## A worked search: matching a target Young's modulus among crystals of space group Pm-3m that contain oxygen

Here we search 9 crystals of space group Pm-3m that contain oxygen for one with a Young's modulus of 60 GPa, with a tolerance of 10 GPa. Each step is a PBEsol calculation in VASP for a single candidate. Here is the mean nearest-neighbour distance for each candidate, as found in earlier calculations.

| candidate | mean nearest-neighbour distance (Å) |
|---|---|
| TaO | 2.0969 |
| Ba3SrO4 | 2.7067 |
| K3AuO | 2.8181 |
| Na3IO | 2.5293 |
| Li3AuO | 2.1150 |
| MgZn3O4 | 2.1302 |
| Mg3SnO | 2.3512 |
| Na3AuO | 2.4625 |
| VO | 1.9388 |

A useful pattern from earlier results: among crystals of space group Pm-3m that contain oxygen, a larger mean nearest-neighbour distance mostly comes with a lower Young's modulus. We will use this as a guide.

Our first calculation is for VO, with a result of 411 GPa. Too high. The next candidate should have a larger mean nearest-neighbour distance, so we take Na3IO, at 2.5293 Å, and get 54 GPa. We are now close enough to the target of 60 GPa, and this crystal is the one we wanted.